Which biaxial strain in the (0001) plane brings the maximum zone-centre phonon frequency without LO shift of C (R-3m) to its target value

At what biaxial strain in the (0001) plane does the maximum zone-centre phonon frequency without LO shift of C (R-3m) come to 1702.61 cm⁻¹, within 10.00 cm⁻¹? To answer this, we ran calculations with GFN1-xTB in tblite at a sequence of settings. Only the settings -3, -2, -1 and 0 % were available for runs, and no values between them have been computed.

Our starting point was 0 %, where the calculation gave 1503.88 cm⁻¹. After the first run, made at an extreme of the range, came out too low, the direction of the search was fixed, and the following run at -2 % produced 1635.22 cm⁻¹.

A linear estimate from the latest two points places the target at roughly -3.0 %, and the run at the nearest setting, -3 %, returned 1704.26 cm⁻¹. Since this is within the tolerance, the search was complete.